# Screening crystals that contain lithium for a target transverse speed of sound

We look among 13 crystals that contain lithium for one with a transverse speed of sound of 4.173 km/s, within 0.100 km/s. The transverse speed of sound is calculated for one candidate at a time, with SevenNet-0 in SevenNet. The mean atomic mass is known for every candidate. It is listed below.

```
candidate      structure  mean atomic mass (u)
Li2Pt4BiAsO8        P4mm                 75.38
LiSbSe2             R-3m                 71.66
Li2Ta2PbO7        I4/mmm                 57.91
LiGaSe2            I-42d                 58.65
LiCuAg              Imma                 59.45
Li2ScInO4          I-4m2                 29.71
Li16Sb2N8O           R-3                 17.87
LiCuPd              Imma                 58.97
NaLiAl2Si4O12         C2                 19.41
Li3SbO4           I4/mmm                 25.82
LiCoIrSi            R-3m                 71.54
LiRuN             P6_3mc                 40.67
Li3LaBiP            P3m1                 66.61
```

Earlier results for crystals that contain lithium show that a higher mean atomic mass mostly goes with a lower transverse speed of sound. This guides the choice.

First, LiCoIrSi: the transverse speed of sound is 2.392 km/s.

Since this is too low, a crystal with a lower mean atomic mass is taken next: LiRuN, with a mean atomic mass of 40.67 u, which gives 1.532 km/s.

The result for LiRuN moved away from the target, against the rule of thumb. So mean atomic mass is not all that counts. The search goes on. Since the value is too low, we try Li16Sb2N8O. Its mean atomic mass of 17.87 u is lower. The result is 4.231 km/s.

This is the crystal sought. In total, three runs were made.